## Search over share of Ta replaced by Nb for a target density of TaSe2 (R3m)

The aim is a density of 8.5 g/cm³ for TaSe2 (R3m), within 0.1 g/cm³, and the share of Ta replaced by Nb needed for it is determined by calculation (r2SCAN+D3(BJ), VASP). Only the settings 0, 25, 75 and 100 % are available for the runs.

A first run was made at 100 %, giving 6.3 g/cm³. The first run used an extreme setting and gave too low a value. The search can therefore proceed in one direction only, and 75 % is selected next. The result is 6.8 g/cm³.

Since the last step moved in the right direction but fell short, a run further on, at 25 %, was made and gave 7.9 g/cm³. The direction of the last step was correct, but it did not go far enough. At 0 %, further on, 8.5 g/cm³ was obtained. The tolerance is met, so the search is ended here.